## Share of Al replaced by In as a means to set the lattice parameter c of Al4GaSb5 (Imm2)

The target is a lattice parameter c of 6.1775 Å ± 0.0200 Å for Al4GaSb5 (Imm2). The required share of Al replaced by In is found from r2SCAN runs in VASP. Calculations are available only at 0, 25, 50, 75 and 100 %.

At 50 %, the result is 6.3191 Å. This is too high, and one run does not show the direction, so a second run follows at 75 %. It gives 6.4007 Å. A straight line through the last two runs reaches the target at about 7 %. The nearest available setting, 0 %, gives 6.1685 Å. This satisfies the tolerance, and the search is complete after three runs.